## Tuning the density of TaNb3P4 (Pmm2) by biaxial strain in the (010) plane

For TaNb3P4 (Pmm2), the biaxial strain in the (010) plane is sought at which the density equals 7.693 g/cm³ within a tolerance of 0.020 g/cm³. The density is calculated with PBEsol using VASP 6.6.1. Calculations are available only at -1.2, 0, +1.2 and +2.4 %.

A first calculation at 0 % yields 7.807 g/cm³.

So far the result is too high. It is known that stretching a crystal usually lowers its density. The search therefore moves to +1.2 %, and the result there is 7.700 g/cm³.

This lies within the tolerance, and no further runs are required.